Finding the pressure that gives Ti2SnPbO6 (P4/mmm) a chosen lattice parameter c

For Ti2SnPbO6 (P4/mmm), which pressure gives a lattice parameter c of 7.89 Å? Within 0.01 Å is close enough. Calculations with SevenNet-l3i5 in SevenNet 0.13.0 will tell. Only a fixed set of settings is allowed: 0, 3, 6 and 12 GPa.

To begin, we take 0 GPa. This yields 7.93 Å. So far the value is too high. Since pressure usually shortens the lattice parameters, the search moves to 3 GPa. The result is 7.89 Å. That is close enough to 7.89 Å. The search stops after two runs.